The aim is to find, among 8 crystals of two elements, a crystal whose minimum direct gap is 1.5 eV within 0.1 eV. We calculate one candidate after another, using PBE+D4 in CP2K. All structures used here had first been relaxed with PBE. The mean atomic mass of each candidate is already known and is listed below.

| candidate | mean atomic mass (u) |
|---|---|
| Si3N4 (I-43d) | 20.0 |
| Al2O3 (R-3c) | 20.4 |
| AlN (wurtzite) | 20.5 |
| MgO (rock salt) | 20.2 |
| BaS2 (C2/c) | 67.2 |
| Si3N4 (Fd-3m) | 20.0 |
| BaO (rock salt) | 76.7 |
| Ga2O3 (C2/m) | 37.5 |

Among crystals of two elements, a higher mean atomic mass has mostly gone together with a smaller minimum direct gap in earlier results. This helps us decide which candidate to try.

The first candidate is Si3N4 (I-43d), and its minimum direct gap comes out as 4.2 eV. That is too high, so next comes a crystal with a higher mean atomic mass: BaS2, whose mean atomic mass is 67.2 u. It gives 1.6 eV. With this result inside the tolerance, the search has found its crystal after two runs.